**Biaxial strain in the (001) plane required for a given minimum direct gap of Al2Ag2SeS3 (C2)**

This entry determines the biaxial strain in the (001) plane at which the minimum direct gap of Al2Ag2SeS3 (C2) reaches 2.79 eV, within 0.01 eV, using HSE06@PBE calculations in GPAW. All structures were first relaxed with PBEsol. Of all possible settings, only -3, -1.5, 0, +1.5 and +3 % are covered by calculations.

The first run, at -3 %, gives 2.98 eV.

Too high a value at the very first setting, which lies at one end of the range, leaves settings on one side only. Of these, 0 % is tried next and gives 2.86 eV.

On a straight line through the previous two results the target falls at about +1.7 %. Running at +1.5 %, the nearest setting, gives 2.79 eV.

Here the result is close enough to 2.79 eV to fall within the tolerance, which ends the search.